At what biaxial strain in the (0001) plane is the density of Zn2SeS (P3m1) equal to 4.557 g/cm³, within 0.006 g/cm³? We answer with Stillinger-Weber runs in LAMMPS. Only the settings 0, +0.75, +1.5 and +2.25 % can be used for runs.

Start at 0 %: the result is 4.685 g/cm³. With the value too high and given that stretching a crystal usually lowers its density, the search moves to +0.75 %. Result: 4.642 g/cm³. A straight line through the last two runs reaches the target at about +2.23 %. The nearest available setting is +2.25 %, which gives 4.559 g/cm³. Close enough to 4.557 g/cm³, within the tolerance. Done.

The table below collects each run in turn, from first to last.

| strain (%) | density (g/cm³) |
|---|---|
| 0 | 4.685 |
| 0.75 | 4.642 |
| 2.25 | 4.559 |